The aim is to find the pressure that gives TaNb3Bi4 (Pmm2) a density of 11.90 g/cm³, within 0.03 g/cm³. This is worked out with a series of calculations using PET-MAD-S 1.6+D3(BJ) in UPET. The possible settings are 0, 1.5, 3 and 6 GPa. Runs at other values are not an option.

To begin with, a run at 6 GPa gives 12.45 g/cm³. Physics gives a clear hint here, since pressure raises the density. As the value so far is too high, the next step is 1.5 GPa, which yields 12.05 g/cm³. The last two runs, joined by a straight line, reach the target at roughly -0.2 GPa. So the next run is at 0 GPa, the nearest setting available, giving 11.91 g/cm³. That is within the tolerance, so the search ends here after three runs.

Here is the full list of runs, set out in the order in which they were made.

| pressure (GPa) | density (g/cm³) |
|---|---|
| 6 | 12.45 |
| 1.5 | 12.05 |
| 0 | 11.91 |